The question addressed is which of 16 crystals that contain mercury reaches an effective electron mass of 0.919 mₑ, within 0.040 mₑ. The effective electron mass is obtained candidate by candidate from PBE calculations in Quantum ESPRESSO. The candidates and their band gap, as known from earlier calculations, are given in the table below.

| candidate | structure | band gap (eV) |
|---|---|---|
| Hg4B3SbO10 | Cm | 1.448 |
| MnHgPb2O4 | P4/mmm | 0.327 |
| Hg2B2O5 | P-1 | 2.595 |
| Li6HgO4 | P4_2/nmc | 1.840 |
| TiHgN2 | P3m1 | 1.066 |
| MgZn2HgSe4 | Pmm2 | 0.625 |
| MgZn2Hg3S6 | P3m1 | 0.319 |
| ZnGa4HgS8 | C2 | 1.615 |
| Cs2CaHgF6 | Fm-3m | 3.274 |
| Mg3HgSe2S2 | Pmm2 | 1.285 |
| Hg4PbS5 | Imm2 | 0.670 |
| GaInHgTe4 | I-4 | 0.585 |
| Zn6HgTe7 | R3m | 0.370 |
| MgZnCdHgSe4 | Pm | 0.509 |
| Zn4HgS5 | R3m | 0.853 |
| ZnHgS2 | P3m1 | 0.341 |

Among crystals that contain mercury, a larger band gap has in earlier results mostly gone with a larger effective electron mass, and the selection is guided accordingly. The first calculation, for MgZn2HgSe4, gives 0.080 mₑ. The value is below the target. A larger band gap is therefore sought, and Hg2B2O5 (2.595 eV) is calculated next, giving 0.943 mₑ. It is thus the crystal that was sought, and the search ends here.